The aim here is to find which of 13 crystals of three elements has a maximum zone-centre phonon frequency without LO shift of 225 cm⁻¹ within 20 cm⁻¹, calculating the maximum zone-centre phonon frequency without LO shift with PBEsol+D3 in SIESTA 5.4.2 for one candidate at a time. Previous calculations supply the bulk modulus for all candidates, listed in the table that follows.

```
candidate         structure  bulk modulus (GPa)
BiSbSe3                 R3m               52.16
Cd4TeSe3              P-43m               57.86
CdZnS2                  R3m               77.25
ZnSiN2                  R3m              188.93
Zn4TeSe3              P-43m               68.68
MgGeN2                 P3m1              132.24
Mg2Zn3O5                R3m              140.62
GaIn3Se4               P3m1               33.43
In3AsP2                Imm2               64.25
Zn4TeS3                P3m1               77.55
KPbF3      cubic perovskite               51.45
In2TeSe              P6_3mc               31.94
Hg2SeS                 P3m1               60.50
```

Earlier results for crystals of three elements show that those with a higher bulk modulus mostly have a higher maximum zone-centre phonon frequency without LO shift, and this guided the choice of candidates.

KPbF3 is taken first, and its maximum zone-centre phonon frequency without LO shift comes to 270 cm⁻¹. To bring the value down, the search moves to a lower bulk modulus and takes GaIn3Se4 (33.43 GPa), which gives 269 cm⁻¹. The value is too high, which points to a crystal with a lower bulk modulus, and In2TeSe, whose bulk modulus is 31.94 GPa, yields 223 cm⁻¹. This is the crystal that was sought, and the search ends here.